Task: among 11 crystals that contain gallium, find one with a band gap of 1.27 eV to within 0.03 eV. Candidates are calculated one after another with HSE06+D3(BJ)-ATM in the unnamed plane-wave code. All geometries had been relaxed with PBE+D3(BJ) before this step.

Here is the mean atomic mass for every candidate, known before the search:

| candidate | mean atomic mass (u) |
|---|---|
| Ga12Te9Se2S (P31m) | 91 |
| GaIn3Se4 (Pm) | 91 |
| Ga12Te9SeS2 (P31m) | 89 |
| Ga2SeS (P-3m1) | 63 |
| Ga4Te3Se (P3m1) | 93 |
| Ga4TeSe3 (P3m1) | 80 |
| GaIn3S4 (Pm) | 68 |
| GaIn3Se3S (Pm) | 85 |
| Ga4Te3S (P3m1) | 87 |
| GaIn3SeS3 (Pm) | 74 |
| GaIn3Se2S2 (Pm) | 80 |

Earlier work on crystals that contain gallium suggests a rule of thumb: where the mean atomic mass is higher, the band gap is mostly smaller. We follow it here. We started with GaIn3Se2S2. Its band gap comes out at 1.32 eV. The last result is above the target, so the search moves to a higher mean atomic mass. GaIn3Se3S, with 85 u, gives 1.26 eV. That settles it: this is the crystal we were looking for.